### Tuning the strain normal to the plane of ZrTi2WC4 (R-3m) through the biaxial strain in the (0001) plane

In this example we search for a value of the biaxial strain in the (0001) plane. At that value, the strain normal to the plane of ZrTi2WC4 (R-3m) should be 1.142 %, give or take 0.200 %. We use PBEsol in VASP 6.6.1 for every run. Only the following settings can be chosen for a run: -3, -1.5, +1.5 and +3 %.

Our starting point is +3 %. There the calculation gives −1.910 %. The current value is too low. Here the physics helps, since a crystal that is stretched in a plane usually gets thinner across it. The next setting is therefore +1.5 %. It gives −0.967 %. From the last two runs, a linear estimate gives about −1.9 %. The nearest available setting is −1.5 %. It yields 1.011 %. The result is close enough to the target of 1.142 %. We can stop the search now.